Pressure as a handle on the lattice parameter a of InTe (rock salt)

Here's a search for the pressure at which InTe (rock salt) has a lattice parameter a of 6.190 Å (tolerance 0.004 Å). All runs are r2SCAN, done in VASP 6.6.1. Keep in mind that runs are only possible at 0, 0.5, 1 and 2 GPa, so the answer has to be one of those settings.

First run: 0 GPa, giving 6.232 Å. The value so far is too high. Since pressure usually shortens the lattice parameters, the next setting to try is 0.5 GPa, which gave 6.209 Å.

A straight line through the last two runs hits the target at about 0.91 GPa. The nearest setting available is 1 GPa, which gives 6.188 Å. That's within the tolerance, so the search is done.

Below is the full list of runs, in the same order as they were carried out.

| pressure (GPa) | a (Å) |
|---|---|
| 0 | 6.232 |
| 0.5 | 6.209 |
| 1 | 6.188 |